**Finding the biaxial strain in the (0001) plane at which WMoN2 (P3m1) reaches a target volume per atom**

The question is at which biaxial strain in the (0001) plane the volume per atom of WMoN2 (P3m1) reaches 10.01 Å³, within 0.01 Å³. This can be answered with calculations using LDA in VASP 6.6.1. Only the following settings can be run: 0, +0.5, +1 and +1.5 %.

The first run, at 0 %, gives 9.80 Å³.

Here it helps to recall that stretching a crystal usually gives it more volume. The value is currently too low, so the next run uses +1 % and gives 9.94 Å³.

The linear estimate from the last two runs is about +1.50 %. The nearest setting I can use is +1.5 %, and it gives 10.01 Å³.

That counts as a match for the target, and the search is finished after three runs.